For Zn2SeS (P-4m2) I look for the biaxial strain in the (001) plane at which the band gap comes to 2.142 eV, within 0.006 eV, using r2SCAN calculations in GPAW 26.7.0. For this question I work with the settings 0, +0.75, +1.5 and +2.25 % only, because those are the ones at which a run can be done.

The first run, at 0 %, gives 2.205 eV. My first run used a setting at one end of the range, and the value came out too high. That leaves settings on one side only, so I try +0.75 % next, which gives 2.200 eV. The value moved towards the target without reaching it, so I go further, to +1.5 %. It gives 2.141 eV. The result lies within the tolerance of the target, so I am done after three runs.